# Crystals of space group Amm2: finding a match for a target refractive index at 589 nm

Here we have 11 crystals of space group Amm2, and we want the one whose refractive index at 589 nm is 2.8, within 0.1. We'll compute refractive index at 589 nm candidate by candidate with r2SCAN in VASP 6.6.1. For each candidate, the band gap is already known from earlier calculations, as shown in the table.

| candidate | band gap (eV) |
|---|---|
| TaTlF8 | 2.2 |
| Ba3PbO4 | 2.2 |
| Zn2Cu4GeSnSe8 | 0.0 |
| Li8GeSnO8 | 3.9 |
| Ba3SnO4 | 2.0 |
| AlAgSe2 | 0.0 |
| ZnIn2SnSb4 | 0.0 |
| Mg4GaInAg2S8 | 2.4 |
| NbTlF8 | 2.2 |
| AlAgS2 | 0.3 |
| Zr2TiNbN2 | 0.0 |

Here's a helpful pattern: among crystals of space group Amm2, the band gap and the refractive index at 589 nm tend to move in opposite directions. A larger band gap mostly means a lower refractive index at 589 nm.

First up is Ba3PbO4: 2.4.

Too low. Next is Ba3SnO4, whose band gap is smaller at 2.0 eV, and it gives 2.3.

So Ba3SnO4 took us further from the target, even though band gap said otherwise. Band gap is only a rough guide, and the search continues. Since the result is below the target, we pick AlAgS2 with its smaller band gap of 0.3 eV. That gives 2.6.

This is too low. A crystal with a smaller band gap is next. This is Zn2Cu4GeSnSe8, with a band gap of 0.0 eV. It gives 2.8.

This one meets the target of 2.8 within the tolerance, which makes it the crystal we were after.